Among 9 crystals that contain nitrogen, we look for a formation energy of 0.2347 eV/atom, within 0.0400 eV/atom. Calculations with PBE in Quantum ESPRESSO handle one candidate at a time.

Previous work has computed the volume per atom for each candidate. The table collects these values.

```json
[
  {"candidate": "Al4AsN3", "structure": "Amm2", "volume per atom (Å³)": 13.32},
  {"candidate": "YN", "structure": "NiAs type", "volume per atom (Å³)": 15.11},
  {"candidate": "GaSbN2", "structure": "P3m1", "volume per atom (Å³)": 16.90},
  {"candidate": "ZnIn4SiN6", "structure": "Cm", "volume per atom (Å³)": 13.93},
  {"candidate": "NbSi3N4", "structure": "Pm-3m", "volume per atom (Å³)": 10.11},
  {"candidate": "B4PN3", "structure": "P-43m", "volume per atom (Å³)": 7.39},
  {"candidate": "NbCrCN", "structure": "P4/mmm", "volume per atom (Å³)": 10.23},
  {"candidate": "KLiPbN2", "structure": "P-4m2", "volume per atom (Å³)": 19.25},
  {"candidate": "Zn2InN", "structure": "Cmcm", "volume per atom (Å³)": 16.84}
]
```

For crystals that contain nitrogen, the volume per atom and the formation energy tend to rise together. Earlier results show that a larger volume per atom mostly means a higher formation energy. The search follows that hint.

First up is B4PN3, with a result of −0.5301 eV/atom. The result is too low. The next pick is Al4AsN3, with a larger volume per atom of 13.32 Å³. It returns −0.7766 eV/atom. With Al4AsN3, the value went the wrong way. The volume per atom clearly does not tell the whole story. We continue. To bring the result up, we pick a crystal with a larger volume per atom, namely KLiPbN2 at 19.25 Å³. The calculation gives 0.2809 eV/atom. That is too high, so the next candidate should have a smaller volume per atom. The choice is Zn2InN, whose volume per atom is 16.84 Å³. It gives 0.2125 eV/atom. It lies within the tolerance, so this is the crystal that was sought. The search took four runs.